The search described below seeks the strain along [001] under uniaxial stress at which K2MgHfO4 (C2/m) has a uniaxial stress of 1.502 GPa, within 0.300 GPa, with every run done with PBE in SIESTA 5.4.2. Runs are available at -2, -1, +1 and +2 % and at no other settings, which means the setting in question can only be one of these.

The search begins at -2 %, where the result is -3.065 GPa.
It is known that more stretching needs more tensile stress. With the current value too low, this pointed the search toward -1 %, and the run there gave -1.508 GPa.
From a straight line through the last two runs, the target should be reached at about +0.9 %. The next run is therefore made at +1 %, the nearest setting available, and gives 1.371 GPa.
The result is within the tolerance of the target, which concludes the search.